At which biaxial strain in the (110) plane does the band gap of ZrHf3O8 (P-4m2) reach 5.695 eV, within 0.020 eV? This was determined with G0W0@PBE calculations in VASP. Structural relaxation had been carried out separately with PBEsol, prior to the calculations reported here. Runs are restricted to -3, -2, -1 and 0 %.

The search begins at −1 %, where the result is 6.003 eV. A second run at −3 % is needed, since the first value lies above the target and says nothing about the direction. It returns 5.691 eV. With this value inside the tolerance, the search is complete. Exactly 5.695 eV would correspond to about −2.97 %, as interpolation between the runs shows.